The search covers 12 crystals that contain gallium. The goal is a volume per atom within 0.500 Å³ of 13.607 Å³, computed with r2SCAN in the unnamed plane-wave code for one candidate after another.

Known values of mean atomic mass for all candidates:

```
candidate    structure  mean atomic mass (u)
Sr6AlGaN6          P-6                    50
AlGa3Sb3P         Pmm2                    79
V2GaC             R-3m                    46
Al3GaIn2As6       P3m1                    69
AlGa2In3P6        P31m                    58
Ga3Bi2P           Imm2                   110
GaInSbAs          P3m1                    95
Ga4AsN3          P-43m                    49
GaInAs2N4         P3m1                    49
ZnGaAsS            R3m                    61
Al2GaTlBAs5        R3m                    71
GaInAsN         Pmc2_1                    68
```

Earlier results for crystals that contain gallium show that those with a higher mean atomic mass mostly have a larger volume per atom. This guides the choice. We begin with Al3GaIn2As6. Its volume per atom comes out as 24.652 Å³. The value is too high. Moving to a lower mean atomic mass, we take Ga4AsN3, whose mean atomic mass is 49 u, and obtain 13.826 Å³. This is the crystal the search was looking for. It took two runs.